Among 15 crystals of space group P-6m2, we searched for one with a mean nearest-neighbour distance of 2.22 Å, within 0.03 Å, calculating the mean nearest-neighbour distance with SevenNet-l3i5 in SevenNet 0.13.0 for one candidate at a time.

For all candidates, the mean atomic mass was available beforehand and is listed below.

```
candidate   mean atomic mass (u)
SrGaGe                      76.7
Ti2TaC3                     52.1
La3ScGe3                    97.1
Cd3Sn3B2C2                  73.9
Pd4GePb                    117.6
ZrNbN2                      53.0
Ni4SiSn                     63.6
MnMoN2                      44.7
Zn2AgAuPd2                 108.1
SrAg4CS                     80.5
Co3Cu5                      61.8
Nb2CrN3                     46.6
Na2TaZnO4                   44.5
FeNiIr2                    124.7
TiMo2C3                     46.0
```

Earlier results for crystals of space group P-6m2 showed that those with a higher mean atomic mass mostly had a larger mean nearest-neighbour distance. This trend guided the choice of candidates.

We began with Zn2AgAuPd2, which gave 2.64 Å. As the result was too high, Ni4SiSn followed, with a lower mean atomic mass of 63.6 u. It gave 2.39 Å. The value lay above the target, and the search moved to a lower mean atomic mass. The candidate TiMo2C3, with a mean atomic mass of 46.0 u, gave 2.17 Å. A straight line through the last two results placed the target at a mean atomic mass of about 50.0 u. Of the remaining candidates, Ti2TaC3 came closest, with 52.1 u, and gave 2.11 Å. Contrary to the guiding tendency, the result for Ti2TaC3 moved away from the target. Factors other than the mean atomic mass evidently played a role, and the search continued. To raise the result, we selected Co3Cu5, whose mean atomic mass of 61.8 u was higher, and obtained 2.30 Å. The last two results, joined by a straight line, pointed to a mean atomic mass of about 57.7 u. Among those left, ZrNbN2 was closest at 53.0 u, and it gave 2.24 Å. The search among crystals ended here, as this candidate matched the target within the tolerance.